Out of 11 crystals that contain tin, which one has a formation energy of -1.47 eV/atom (within 0.10 eV/atom)? To find out, we calculated the formation energy for the candidates one after the other, using SevenNet-l3i5 in SevenNet.

The table below lists the mean nearest-neighbour distance of each candidate, taken from earlier calculations.

| candidate | structure | mean nearest-neighbour distance (Å) |
|---|---|---|
| Ge5Sn3 | P3m1 | 2.6096 |
| GeSnO4 | P2_1/c | 1.9382 |
| CdCu2SnSe4 | I-42m | 2.4972 |
| AuSn8Sb | C222 | 2.9350 |
| Y6SnPb | P4/mmm | 3.4043 |
| Hf2SiSnO8 | Immm | 1.9235 |
| Ti4AlW2Sn | R-3m | 2.7051 |
| BaSrTiSnO6 | I-4 | 2.1544 |
| TiSiSn2O8 | P3m1 | 1.7484 |
| Ca2TiSnO6 | P4/mmm | 2.1162 |
| Sn2Pb4Bi2O13 | Imm2 | 2.1691 |

For crystals that contain tin, a larger mean nearest-neighbour distance usually goes along with a higher formation energy, based on earlier results. This helped us choose the next candidate.

We started with Y6SnPb, which gives -0.35 eV/atom.

Since this is too high, the next candidate should have a smaller mean nearest-neighbour distance. We chose AuSn8Sb (2.9350 Å) and got 0.00 eV/atom.

Against our rule of thumb, AuSn8Sb ends up further from the target. This shows that the mean nearest-neighbour distance is not the only thing that counts, so we continued the search. As the result is too high, we proceed to Sn2Pb4Bi2O13, whose mean nearest-neighbour distance of 2.1691 Å is smaller. The calculation gives -1.22 eV/atom.

The linear estimate from the last two results is a mean nearest-neighbour distance of about 2.0122 Å. We chose GeSnO4, the nearest of those left at 1.9382 Å, and got -1.47 eV/atom.

This matches -1.47 eV/atom within the tolerance, so the search is over.